### Fe9CoPt2 (P2/m): finding the shear strain between [001] and [010] that gives the wanted mean nearest-neighbour distance

For Fe9CoPt2 (P2/m), which shear strain between [001] and [010] gives a mean nearest-neighbour distance of 2.4830 Å? A result within 0.0008 Å counts. We find out with PET-OMat-S in UPET 0.3.1. Keep the available settings in mind. They are 0, +1.2, +2.4 and +3.6 %, and nothing in between.

First run: at +2.4 %, we get 2.4898 Å. Too high. We do not yet know which way the setting should move. A second run at +3.6 % gives 2.4834 Å. Good, that is within the tolerance. No more runs are needed.